A target volume per atom among crystals that contain lithium

This search covers 12 crystals that contain lithium. The goal is a volume per atom of 28.50 Å³, within 0.80 Å³. Each candidate is calculated in turn with PBE in VASP.

For every candidate, the mean atomic mass is already available. The list follows.

```
candidate         mean atomic mass (u)
Li3ZrN2 (P-6m2)                     23
LiH3 (P6_3/mmc)                      2
LiPb2 (Pn-3m)                      140
Li2B2C (I4/mmm)                     10
LiBe2 (P1)                           8
Li2MgH (P3m1)                       10
LiTa2H2 (P-3m1)                     74
Li4Cl (P-62m)                       13
LiY3 (I4/mmm)                       68
LiHfO2 (P4/mmm)                     54
LiRhH2C (P4/mmm)                    25
LiGeN (P4/mmm)                      31
```

Among crystals that contain lithium, a higher mean atomic mass usually goes with a larger volume per atom. The search uses this to pick the next candidate.

1. The search starts with LiBe2. The result is 9.38 Å³.
2. This lies below the target. Next is LiTa2H2, whose mean atomic mass is higher, at 74 u. Its result is 11.34 Å³.
3. The value is too low. The next crystal, LiPb2, has a higher mean atomic mass of 140 u. The result is 32.51 Å³.

The search ends here without a match. Based on the results so far and the rule that guided the search, the wanted crystal should have a mean atomic mass between 74 u and 140 u. None of the untried candidates falls in that range. The closest result was that of LiPb2, at 32.51 Å³.